Which of the crystals that contain sodium meets a target maximum zone-centre phonon frequency without LO shift

This search uses PET-MAD-S 1.6 in UPET 0.3.1 to calculate the maximum zone-centre phonon frequency without LO shift of 12 crystals that contain sodium, one at a time, until one comes to 251.3 cm⁻¹ within 6.0 cm⁻¹.

Earlier calculations already give the volume per atom of each candidate:

```
candidate   structure  volume per atom (Å³)
NaZnGa8          C2/m                  19.5
Na2Se3         Cmc2_1                  24.8
NaAuAs       P6_3/mmc                  23.6
Na2CuSbI6        P4/m                  36.6
Na2LiSb3S6       P2/m                  20.9
NaTlGeF6        F-43m                  15.7
CsNaGeBr6       F-43m                  35.7
NaCaLaBr6        P312                  33.7
Na2LiBr2Cl       P3m1                  22.9
NaAuS2       I4_1/amd                  19.7
NaZrAl4            Pm                  19.1
NaLuS2           R-3m                  21.5
```

The choice is guided by a trend seen earlier for crystals that contain sodium: those with a larger volume per atom tend to have a lower maximum zone-centre phonon frequency without LO shift.

First up is Na2LiSb3S6, which gives 341.1 cm⁻¹. The result is above the target. Moving to a larger volume per atom, we try Na2Se3 (24.8 Å³), which gives 253.8 cm⁻¹. After two runs, the answer is Na2Se3, whose result of 253.8 cm⁻¹ meets the target of 251.3 cm⁻¹.